You vary the pressure for K2PbClF6 (Fm-3m) until its volume per atom comes to 21.1 Å³ within 0.1 Å³. The calculations run in UPET with PET-OMAD-S. Only the settings 0, 0.5, 1 and 2 GPa are available for runs.

At 1 GPa, the first calculation yields 20.1 Å³. The current value is too low. From physics we know that pressure lowers the volume per atom, so 0.5 GPa is the sensible next choice. It yields 20.6 Å³. Drawing a straight line through the last two results puts the target near 0.00 GPa. The run at 0 GPa, the nearest setting, gives 21.1 Å³. With this result the search is complete.